The task is to find an effective hole mass of 0.669 mₑ, within 0.050 mₑ, among 11 crystals that contain sulfur. Candidates are calculated one at a time using LAK in VASP. All crystals entered the calculations in structures previously relaxed with PBEsol. Earlier calculations already provide the band gap for every candidate, listed here.

```json
[
  {"candidate": "MgCd5SeS5 (P3m1)", "band gap (eV)": 1.88},
  {"candidate": "ScZn2CuS4 (I-42m)", "band gap (eV)": 1.93},
  {"candidate": "SnPb2TeS2 (Imm2)", "band gap (eV)": 0.42},
  {"candidate": "TiSnS4 (Imma)", "band gap (eV)": 0.47},
  {"candidate": "Cd4Te2SeS (Pmm2)", "band gap (eV)": 1.21},
  {"candidate": "MgCd3Te2SeS (Pmm2)", "band gap (eV)": 1.53},
  {"candidate": "Zr2Se3S (C2)", "band gap (eV)": 1.81},
  {"candidate": "LiAg2PS4 (I-42m)", "band gap (eV)": 2.26},
  {"candidate": "Au6SbAsS6 (R3)", "band gap (eV)": 1.52},
  {"candidate": "NaAg2PS4 (I-42m)", "band gap (eV)": 2.35},
  {"candidate": "Pb5Te2Se2S (R3m)", "band gap (eV)": 0.99}
]
```

In earlier results for crystals that contain sulfur, the band gap and the effective hole mass mostly rose together, with a larger band gap matching a larger effective hole mass. This informs which candidate comes next. Starting with TiSnS4, we obtain 0.331 mₑ. Too low. The next choice is Pb5Te2Se2S, whose band gap of 0.99 eV is larger, and its result is 0.138 mₑ. Pb5Te2Se2S did not follow the expected trend: its result lies further from the target. Other factors besides the band gap matter, and the search continues. Since the value is below the target, we turn to Au6SbAsS6, with a larger band gap of 1.52 eV. It returns 0.695 mₑ. This crystal falls within the tolerance and is therefore the match. The search took three runs.